# Finding a target minimum direct gap among crystals that contain scandium

I tried to identify which of 9 crystals that contain scandium has a minimum direct gap matching 2.9 eV within 0.1 eV. For this I ran HSE06 calculations in the unnamed plane-wave code, one candidate at a time. For the geometry of each crystal I used structures relaxed earlier with r2SCAN. Since the mean atomic mass was already available for all candidates, I collected it in this table.

```
candidate  structure  mean atomic mass (u)
KScTi2O6      P4/mmm                  27.6
Sc2AlGaO6         Cm                  28.3
Sc3InN4         Pmm2                  38.2
ScTa3O9         Pnma                  56.3
YSc2In2N5       C2/m                  47.8
ScPSe2S2          C2                  49.7
RbScO2      P6_3/mmc                  40.6
Sc2GeTe        I-42d                  72.5
Sc2O3           R-3c                  27.6
```

Earlier results for crystals that contain scandium show that those with a higher mean atomic mass mostly have a smaller minimum direct gap. I used this to guide my choice. I started with Sc2O3, which gave 6.2 eV. This was too high, so I chose a crystal with a higher mean atomic mass next: ScTa3O9, whose mean atomic mass is 56.3 u. It gave 4.2 eV. The value was too high. I therefore picked Sc2GeTe, with a higher mean atomic mass of 72.5 u, and got 1.0 eV. In the end, the search gave no crystal in the range I needed. My results and the search rule placed the wanted mean atomic mass between 56.3 u and 72.5 u, and none of the candidates still open to me has a value there. The nearest result I obtained belongs to ScTa3O9, with 4.2 eV.